### Effective electron mass among crystals that contain niobium

Goal: an effective electron mass of 1.5 mₑ, within 0.1 mₑ. Candidates: 11 crystals that contain niobium. Method: GLLB-SC in GPAW, one candidate per run. The structures come from an earlier relaxation with PBE.

Earlier calculations give the band gap of each candidate. The table lists them.

| candidate | band gap (eV) |
|---|---|
| NbCuO3 (R-3c) | 1.89 |
| LiNb2AgO6 (R3) | 4.76 |
| TaNb2AsO10 (Pm) | 3.16 |
| NbTl6AsSe8 (P-43m) | 1.73 |
| AgNbO3 (R-3) | 4.43 |
| Ta3NbO10 (Pmm2) | 3.95 |
| Nb2O5 (C2/c) | 4.81 |
| NaLiTaNbO6 (R3) | 5.63 |
| NaLiNb2O6 (R3) | 5.62 |
| Li2TaNbO6 (R-3) | 5.19 |
| NbNO (I4_1md) | 2.66 |

Earlier results for crystals that contain niobium help here. In these, the effective electron mass is mostly larger when the band gap is larger.

Start with NbCuO3. The result is 0.8 mₑ. Too low. Next is Ta3NbO10, whose band gap is larger (3.95 eV). The result is 0.8 mₑ. This is too low, so we need a larger band gap. NaLiTaNbO6 has 5.63 eV. Its result is 1.7 mₑ. A straight line through the last two results puts the target at a band gap of about 5.26 eV. Of those left, Li2TaNbO6 comes nearest, with 5.19 eV. It gives 0.8 mₑ. A linear estimate from the last two results gives a band gap of about 5.53 eV. The closest remaining candidate is NaLiNb2O6 (5.62 eV). Its result is 1.5 mₑ. This crystal matches the target. The search ends.